## The biaxial strain in the plane normal to [001] at which Rh (fcc) attains a prescribed pressure

We determine the biaxial strain in the plane normal to [001] for which the pressure of Rh (fcc) comes to 3.3 GPa, within 0.5 GPa, by a sequence of calculations with r2SCAN in the unnamed code. At settings other than -3, -2.5, -2, -1.5, -1 and −0.5 %, no runs could be done.

Starting at −1.5 %, one obtains 5.0 GPa.

The current result is too high, and stretching a crystal lowers the pressure in it. This fixes the side on which the next setting is chosen. At −1 % the calculation gives 3.3 GPa. This lies within the tolerance, and the search ends after two runs.